We look for the biaxial strain in the (001) plane that brings the volume per atom of Rb3KNi2O4 (Amm2) to 23.242 Å³, allowing a tolerance of 0.080 Å³. The calculations use SevenNet-l3i5 in SevenNet 0.13.0. Since calculations could be done at -2.4, -1.2, 0, +1.2 and +2.4 % only, the question must be answered among these values.

Starting at 0 %, we find 22.860 Å³. At present the result is too low. We know that stretching a crystal usually gives it more volume, and this points towards +1.2 %. That setting gives 23.267 Å³. The result is therefore acceptable and no further runs are needed. If we interpolate between the runs, we find that precisely 23.242 Å³ corresponds to about +1.13 %.